## Finding the strain along [100] under uniaxial stress that gives SnSiO4 (P2) a target minimum direct gap

Which strain along [100] under uniaxial stress brings the minimum direct gap of SnSiO4 (P2) to 2.15 eV, give or take 0.01 eV? The answer comes from PBEsol calculations in the unnamed code. The data set covers -1.5, 0, +1.5 and +3 % and no intermediate settings.

A first calculation at 0 % yields 2.20 eV. This is too high, and one run does not show which way to go, so a second run follows at +3 %. It gives 2.10 eV. The last two runs, joined by a straight line, point to about +1.5 %. The nearest setting available is +1.5 %, and it gives 2.15 eV. That result is close enough to 2.15 eV, and the search stops after three runs.